For HfB2O5 (P2_1/c), the shear strain between [001] and [010] is sought that yields a band gap of 4.389 eV, with a tolerance of 0.007 eV. Answers are obtained from PBE calculations carried out with GPAW 26.7.0. The available runs are restricted to settings of 0, +2.25, +4.5 and +6.75 %.

An initial calculation at 0 % yields 4.460 eV.

A result that is too high at the outermost setting leaves only one direction open. The subsequent run therefore used +4.5 %, for which the value was 4.388 eV.

With this result inside the tolerance, the search is complete after two runs in total.

Between the runs, a value of exactly 4.389 eV is expected near +4.44 %.